Which of 13 crystals of space group P-6m2 has a bulk modulus of 316.60 GPa, within 10.00 GPa? The bulk modulus is calculated for one candidate at a time with PET-OMat-S in UPET 0.3.1. For each candidate, the table lists the mean nearest-neighbour distance obtained in earlier calculations.

| candidate | mean nearest-neighbour distance (Å) |
|---|---|
| CoCuRu2 | 2.5488 |
| Zr3Hf2Pb | 3.1421 |
| TaV5N6 | 2.0873 |
| Ca3SeS2 | 2.8815 |
| SrAlPt | 2.7973 |
| Ti2MoSiC2 | 2.2109 |
| Mn2CoRuGe2 | 2.4670 |
| Tl3BrCl2 | 3.2862 |
| LaInGe | 2.9258 |
| TiNb3C2N2 | 2.2012 |
| Al2Ni7Sn2 | 2.4214 |
| TiTa4N5 | 2.2128 |
| WMo2C3 | 2.2006 |

For crystals of space group P-6m2, earlier results suggest that the mean nearest-neighbour distance and the bulk modulus mostly move in opposite directions. Candidates with a larger mean nearest-neighbour distance are therefore expected to have a lower bulk modulus.

1. Candidate 1 is Ca3SeS2, giving 52.92 GPa.
2. Since the value is too low, the next crystal should have a smaller mean nearest-neighbour distance. The choice is TaV5N6, at 2.0873 Å, and it yields 344.71 GPa.
3. A linear estimate from the last two results places the target near a mean nearest-neighbour distance of 2.1638 Å. The closest remaining candidate is WMo2C3, with 2.2006 Å, which yields 355.83 GPa.
4. With WMo2C3 the value moved away from the target, contrary to the rule of thumb. The mean nearest-neighbour distance evidently does not decide everything, and the search goes on. Since the value is too high, the next crystal should have a larger mean nearest-neighbour distance. The choice is Al2Ni7Sn2, at 2.4214 Å, and it yields 144.30 GPa.
5. The straight line through the two latest results reaches the target at a mean nearest-neighbour distance near 2.2415 Å, so TiTa4N5, at 2.2128 Å the nearest remaining choice, is calculated next. It gives 319.90 GPa.

The deviation is within the tolerance. The crystal sought has therefore been found after five runs.